The task is to find the strain along [100] under uniaxial stress at which the volume per atom of NbW2Mo2 (Fmmm) reaches 16.39 Å³, within 0.01 Å³. We answer this with PBE calculations in SIESTA. The available settings are -1, 0, +1 and +2 %. Calculations at any other setting cannot be requested.

The first run, at +2 %, gives 16.53 Å³. The current value is too high. Since stretching a crystal usually gives it more volume, the next setting has to lie on the side that corrects this, which is +1 %. It gives 16.46 Å³. Drawing a straight line through the last two results, we expect the target near 0.0 %. We run the closest available setting, 0 %, and get 16.39 Å³. The result is within the tolerance, which ends the search.